### Finding the strain along [0001] under uniaxial stress that gives ZnS (P6_3mc) a chosen mean nearest-neighbour distance

This section finds the strain along [0001] under uniaxial stress at which ZnS (P6_3mc) has a mean nearest-neighbour distance of 2.337 Å, within 0.001 Å. The runs use r2SCAN in the unnamed plane-wave code. The available runs are limited to 0, +1.5, +3 and +4.5 %.

A first run is made at 0 %. The result is 2.333 Å.

So far the value is too low. It is known that stretching a crystal usually moves its atoms apart. The search therefore moves to +3 %, which gives 2.341 Å.

A linear estimate from the last two runs puts the target near +1.5 %. The closest available setting is +1.5 %, which gives 2.337 Å.

That is within the tolerance, so no further run is needed.

The table that follows summarises the runs. Their order is the order of calculation.

| strain (%) | mean nearest-neighbour distance (Å) |
|---|---|
| 0 | 2.333 |
| 3 | 2.341 |
| 1.5 | 2.337 |